### Tuning the density of states near the Fermi level of WN (wurtzite) by biaxial strain in the (0001) plane

At which biaxial strain in the (0001) plane does WN (wurtzite) have a density of states near the Fermi level of 0.671 states/eV per atom, within 0.004 states/eV per atom? To be answered by LDA calculations in SIESTA 5.4.2. Crystal structures were relaxed with PBEsol before these calculations. Runs are available only at 0, +1.5, +3 and +4.5 %.

Run 1, at 0 %: 0.661 states/eV per atom.

Result of the first run is below the target. That run already sat at the limit of the range, so the search can only move one way. +1.5 % gives 0.672 states/eV per atom. That meets the tolerance. No further runs needed.